### Search over strain along [100] under uniaxial stress for a chosen mean nearest-neighbour distance in CsSnI2Br (P4/mmm)

The aim is to find the strain along [100] under uniaxial stress at which the mean nearest-neighbour distance of CsSnI2Br (P4/mmm) reaches 3.227 Å, to within 0.001 Å. The mean nearest-neighbour distance is calculated with PBEsol in GPAW 26.7.0. Calculations are available only at the following settings: -1.5, -0.75, 0, +0.75 and +1.5 %.

At -0.75 %, the first run yields 3.224 Å. The next run uses 0 % and gives 3.231 Å. This choice follows from the value so far being too low, since stretching a crystal usually moves its atoms apart. Between the adjacent settings -0.75 % and 0 % the result passes through the target of 3.227 Å, but neither value is within the tolerance, so no setting is found. Of the two, -0.75 % comes closest, at 3.224 Å. By linear interpolation the target corresponds to approximately -0.43 %.